Candidates from crystals that contain silver for a required mean nearest-neighbour distance

Which of 13 crystals that contain silver has a mean nearest-neighbour distance of 2.7456 Å, within 0.0200 Å? The mean nearest-neighbour distance is calculated with LDA in SIESTA, one candidate at a time. Before starting, the mean atomic mass of each crystal is available, as follows.

```
candidate         mean atomic mass (u)
InAg5 (Pmm2)                     109.0
Ti2CuAg (P4mm)                    66.8
MgAg (CsCl type)                  66.1
GaAgSeS (Pm)                      72.2
CoAg4 (I4/m)                      98.1
HfAg (P4/nmm)                    143.2
ZnAlCdAgS4 (I-4)                  55.1
GaAgTeSe (Cm)                     96.0
AgPb (P4/mmm)                    157.5
AlAg (R-3m)                       67.4
FeAg (CsCl type)                  81.9
SrAgO2 (P4/mmm)                   56.9
Ag3Sn (P-6m2)                    110.6
```

Earlier results for crystals that contain silver show that those with a higher mean atomic mass mostly have a larger mean nearest-neighbour distance. Used this to choose the next candidate.

Began with AgPb and got 3.0576 Å.

That is above the target. Moved to a lower mean atomic mass with InAg5, at 109.0 u. Result: 2.8178 Å.

The last two results, joined by a straight line, meet the target at a mean atomic mass of about 94.4 u. Of the remaining crystals, GaAgTeSe (96.0 u) is closest. It gives 2.6466 Å.

Linear estimate from the last two results: target near a mean atomic mass of 103.5 u. Closest remaining candidate is CoAg4 (98.1 u). Result: 2.7346 Å.

This crystal meets the target of 2.7456 Å. Search ended after four runs.